Runs with PBEsol in CP2K 2026.2 are used to find the strain along [1-100] under uniaxial stress at which the density of Ba4Ta2O9 (P6_3/m) equals 6.64 g/cm³ within 0.01 g/cm³. Calculations are available only at the following settings: -2.4, -1.2, 0, +1.2 and +2.4 %.

The first run, at 0 %, gives 6.68 g/cm³.

The value so far is too high. Since stretching a crystal usually lowers its density, the next run moves to +1.2 %, which gives 6.67 g/cm³.

The last step did not go far enough. At +2.4 % the result is 6.64 g/cm³.

With this value inside the tolerance, no further runs are needed.